Matching a desired band gap within a set of crystals of space group I-4m2

Which of 12 crystals of space group I-4m2 has a band gap of 1.85 eV, within 0.10 eV? To find out, we calculate the band gap of one candidate after another with PBE in FLEUR. The crystal structures used here had been relaxed beforehand with PBEsol. The mean atomic mass of each candidate is already known and is listed in the following table.

```
candidate	mean atomic mass (u)
NbGaO4	38
CdHg2Te3	149
LuTaO4	70
SnSiO4	35
AlGa2N3	35
TaAl2Cu	75
GeSn3C2	75
Ga2InP3	58
Al2InAs3	66
ZrHfO4	56
Mg3Se2S	44
Ti2W2CN	82
```

Earlier results for crystals of space group I-4m2 show that those with a higher mean atomic mass mostly have a smaller band gap. This guides the choice of the next candidate.

A first calculation, for CdHg2Te3, yields 0.00 eV.

This is too low, so a crystal with a lower mean atomic mass is next: Ti2W2CN, whose mean atomic mass is 82 u. It gives 0.00 eV.

That is below the target, so we choose NbGaO4, whose mean atomic mass of 38 u is lower. It gives 1.87 eV.

This crystal is the one sought, and the search ends with three runs in total.